To find a formation energy of −0.6451 eV/atom, within 0.1000 eV/atom, among 10 crystals that contain magnesium, we calculate the formation energy of single candidates in turn, with PBEsol in GPAW.

We start from values of mean nearest-neighbour distance that were already calculated for every candidate:

\begin{tabular}{lrr}
\hline
candidate & structure & mean nearest-neighbour distance (Å) \\
\hline
MgCo & WC type & 2.6531 \\
Ca4Mg7Zn & Amm2 & 3.1340 \\
MgGeO3 & Cmcm & 1.9396 \\
MgMnO2 & P4/mmm & 2.0018 \\
Lu2MgGa & Heusler & 3.0508 \\
MgO & zinc blende & 1.9832 \\
MgZnCd4Te4Se2 & P3m1 & 2.6704 \\
K4Mg3NiF12 & Im-3m & 2.1594 \\
MgCuBi & half-Heusler & 2.7434 \\
Na2Mg3P2S & P4/mmm & 2.6151 \\
\hline
\end{tabular}

A useful guide comes from earlier results for crystals that contain magnesium. Those with a larger mean nearest-neighbour distance mostly have a higher formation energy, so we pick candidates with this in mind.

The first candidate is Ca4Mg7Zn, and its formation energy comes out as −0.1248 eV/atom. Since we are above the target, we choose a crystal with a smaller mean nearest-neighbour distance. MgCuBi, at 2.7434 Å, gives −0.1495 eV/atom. This is too high, so we turn to a crystal with a smaller mean nearest-neighbour distance: Na2Mg3P2S, whose mean nearest-neighbour distance is 2.6151 Å. It gives −0.5809 eV/atom. That is close enough to the target of −0.6451 eV/atom, so this crystal is our answer.